### Tuning the volume per atom of MgZnO2 (R-3m) by biaxial strain in the (0001) plane

Calculations with PBE, carried out in VASP, are used to find the biaxial strain in the (0001) plane that brings the volume per atom of MgZnO2 (R-3m) to 10.04 Å³, within 0.03 Å³. Runs exist for -2, -1, 0, +1 and +2 % only.

Starting at 0 % yields 9.89 Å³. It is known that stretching a crystal usually gives it more volume. With the current value too low, the next run uses +2 % and yields 10.17 Å³.

On a straight line through the previous two results the target falls at about +1.1 %. Running at +1 %, the nearest setting, gives 10.03 Å³. With that, the result lies within the tolerance, and the search stops after three runs.